**Matching a target minimum direct gap within crystals that contain sulfur**

The question is which of 13 crystals that contain sulfur reaches a minimum direct gap of 1.0 eV within 0.1 eV. Each candidate gets its own PBEsol calculation in Elk.

I already have the mean atomic mass for all candidates, as follows.

| candidate | mean atomic mass (u) |
|---|---|
| Mg2SeS (P-4m2) | 39.91 |
| Rb2SI3Br3 (R3m) | 91.49 |
| CdHgS2 (P-4m2) | 94.28 |
| HfSO (P2_13) | 75.52 |
| KYS2 (R-3m) | 48.03 |
| Ga2HgS4 (I-4) | 66.90 |
| ZnS (zinc blende) | 48.72 |
| MgPbS2 (R-3m) | 73.91 |
| K2S (P6_3/mmc) | 36.75 |
| NaYS2 (R-3m) | 44.00 |
| HgS (P3_121) | 116.33 |
| MgZn2CdS4 (P3m1) | 49.46 |
| Hf2SN2 (Immm) | 83.41 |

Earlier results for crystals that contain sulfur show that those with a higher mean atomic mass mostly have a smaller minimum direct gap. I use this to guide the choice.

1. I start with CdHgS2, which gives 0.2 eV.
2. That is too low, so I take a crystal with a lower mean atomic mass: MgPbS2, with 73.91 u. It gives 1.3 eV.
3. The last two results define a straight line that reaches the target at a mean atomic mass of about 79.47 u. Of the candidates not yet calculated, Hf2SN2 (83.41 u) is closest, and its result is 2.0 eV.
4. The rule of thumb fails for Hf2SN2: the result moved away from the target. Clearly the mean atomic mass is not all that matters. I keep searching. To bring the value down I go to a higher mean atomic mass: Rb2SI3Br3 at 91.49 u gives 1.0 eV.

I stopped here, since this crystal fits the target of 1.0 eV.